## Finding the strain along [110] under uniaxial stress that gives NbP (I4_1md) a chosen maximum zone-centre phonon frequency without LO shift

This section finds the strain along [110] under uniaxial stress at which the maximum zone-centre phonon frequency without LO shift of NbP (I4_1md) comes to 393.2 cm⁻¹, within 0.7 cm⁻¹, using calculations with PBEsol in VASP. Calculations are available only at -3, -2, -1 and 0 %.

The calculation at -3 %, the first in the series, gives 404.9 cm⁻¹.

At the first setting, which lies at the edge of the range, the value was too high. The search continues on the only side left, with -2 %, and the result is 393.6 cm⁻¹. This meets the target of 393.2 cm⁻¹ within the tolerance, which ends the search.